**Finding the thickness of a film with (100) faces that gives ScAg2 (I4/mmm) a wanted density of states near the Fermi level**

Using PBE in VASP 6.6.1, the density of states near the Fermi level of ScAg2 (I4/mmm) is calculated at several values of the thickness of a film with (100) faces until it comes to 0.834 states/eV per atom, within 0.020 states/eV per atom. Only the following settings can be run: 3.6, 5.4, 7.1 and 8.9 Å.

A first calculation at 3.6 Å gives 1.124 states/eV per atom.

First run: extreme setting, value too high. Only the settings on one side remain, so 7.1 Å comes next. Result: 0.830 states/eV per atom.

With this, the target 0.834 states/eV per atom is met within the tolerance. The search is complete.